### Picking from films with (100) faces a crystal with the right surface energy

Among 13 films with (100) faces, the aim was to find one whose surface energy is 0.53 J/m², give or take 0.07 J/m². Each candidate was calculated in turn with PET-MAD-S 1.6, using UPET 0.3.1. Earlier calculations already give us the mean nearest-neighbour distance for every candidate, listed here:

| candidate | crystal structure | film | mean nearest-neighbour distance (Å) |
|---|---|---|---|
| NbNi2Ge(100) | Pmmn | 4.0 Å | 2.3840 |
| PdPtGe2(100) | Pmn2_1 | 5.5 Å | 2.4784 |
| ZrTa2(100) | I4/mmm | 8.4 Å | 2.7650 |
| Ga5Sb2As2P(100) | Imm2 | 8.3 Å | 2.4456 |
| Sc3In2N5(100) | C2/m | 13.8 Å | 2.1809 |
| Ta2Ga3(100) | P4/m | 16.0 Å | 2.6615 |
| TaWMoSi6(100) | Fmm2 | 4.6 Å | 2.5253 |
| LiAl3(100) | I4/mmm | 12.1 Å | 2.7827 |
| GaSb(100) | I-4m2 | 8.2 Å | 2.7903 |
| ZrTiN(100) | Pmn2_1 | 6.4 Å | 2.0360 |
| AlWBi(100) | I4mm | 5.3 Å | 2.6519 |
| Al2Cu(100) | C2/m | 20.1 Å | 2.5961 |
| ZrTiSi2Ge2(100) | C2 | 4.4 Å | 2.5402 |

Past results for films with (100) faces show the mean nearest-neighbour distance and surface energy moving in opposite directions for the most part, with a larger mean nearest-neighbour distance generally meaning a lower surface energy. That shaped the order of the search.

The first candidate was ZrTiN(100), with a surface energy of 2.46 J/m². With the result too high, I turned to Ta2Ga3(100), which has a larger mean nearest-neighbour distance (2.6615 Å), and obtained 1.69 J/m². That is too high, so the next candidate had a larger mean nearest-neighbour distance: GaSb(100), at 2.7903 Å. It gave 0.49 J/m². This crystal fits the target, so no further candidates needed checking.